This entry determines, by calculations with PBE in the unnamed plane-wave code, the share of Ga replaced by Al that brings the band gap of Ga2O3 (C2/m) to 3.745 eV within 0.100 eV. The available runs are limited to the settings 0, 25, 50, 75 and 100 %.

The first calculation, at 25 %, yields 2.457 eV. The value falls short of the target. As one run does not reveal the direction, 50 % is tried next, giving 3.149 eV.

The straight line through the two most recent results meets the target at about 72 %. The nearest possible setting is 75 %, and it gives 3.683 eV. This falls within the tolerance of the target, so the search ends.

Table of runs, in order of execution:

| share replaced (%) | band gap (eV) |
|---|---|
| 25 | 2.457 |
| 50 | 3.149 |
| 75 | 3.683 |